At which biaxial strain in the (001) plane does the mean nearest-neighbour distance of MgZn3O4 (Cc) reach 1.989 Å, within 0.001 Å? Calculations with PET-OMat-S in UPET 0.3.1 answer this. We can compute results at -3, -2, -1 and 0 %, and at no other setting.

We start at -2 %. The result is 1.984 Å. The value so far is too low. It is known that stretching a crystal usually moves its atoms apart. The next run therefore used 0 % and gave 1.995 Å.

Drawing a straight line through the last two results gives about -1.1 %. The run at -1 %, the nearest setting, yields 1.989 Å. This meets the target of 1.989 Å within the tolerance. The search ends after three runs.